The task is to find the biaxial strain in the (001) plane that brings the strain normal to the plane of Ca3Cu2Cl2O4 (I4/mmm) to 0.6 %, within 0.1 %. Each run uses MACE-MPA-0 in MACE. Only the settings -1, -0.5, +0.5 and +1 % are available for this search.

Starting at +0.5 %, the calculation gives -0.5 %. The current value is too low. It is known that a crystal that is stretched in a plane usually gets thinner across it. This points the search to -1 %, and the run there gives 1.3 %. A straight line through the last two runs reaches the target at about -0.42 %. The nearest available setting is -0.5 %, and it gives 0.6 %. This meets the target: -0.5 % gives 0.6 %, after three runs.